There are 12 crystals of three elements to choose from, and the goal is a density of 8.1 g/cm³ within 0.3 g/cm³. Candidates are calculated in turn with PBEsol in VASP 6.6.1.

The mean atomic mass is already known for every candidate and is listed below.

```
candidate,structure,mean atomic mass (u)
ScAl5N6,C2/m,22
Cd2PI,R3m,96
CaCdPb,P-62m,120
Si8Ge5C,R3m,43
CoNiSn,P3m1,79
Pt3IrGe4,Pm,133
Pr2CuS4,I4/mmm,68
Ru3OsP8,C2/m,62
HgPb2S3,Immm,119
Ta3Mo2C5,Immm,79
Si5SnC6,Pm,28
Mn2Fe2N,Cmmm,47
```

In earlier results for crystals of three elements, the mean atomic mass and the density mostly rise together. A higher mean atomic mass therefore points to a higher density, and that guides the choice.

I started with Ta3Mo2C5 and got a density of 12.4 g/cm³. To bring the value down, the next candidate has a lower mean atomic mass: Si5SnC6 (28 u). The result is 4.1 g/cm³. The straight line through the two most recent results crosses the target at a mean atomic mass of about 53 u. Mn2Fe2N, at 47 u, is the closest candidate left and gives 8.0 g/cm³. This is close enough to 8.1 g/cm³, and the search ends here after three runs.